**Adjusting strain along [110] under uniaxial stress to reach a set uniaxial stress for Si (diamond)**

The strain along [110] under uniaxial stress is sought at which Si (diamond) has a uniaxial stress of 1.73 GPa (tolerance 0.40 GPa). Runs are done with LDA in CP2K 2026.2. Runs can only be made at the following settings: -2.4, -1.2, +1.2 and +2.4 %.

A first run at +2.4 % gives a value of 3.82 GPa. Status: the value is too high. It is known that more stretching needs more tensile stress. Setting +1.2 % lies on the side this indicates, and its result is 1.96 GPa. That meets the target of 1.73 GPa within the set tolerance, so no further runs are needed.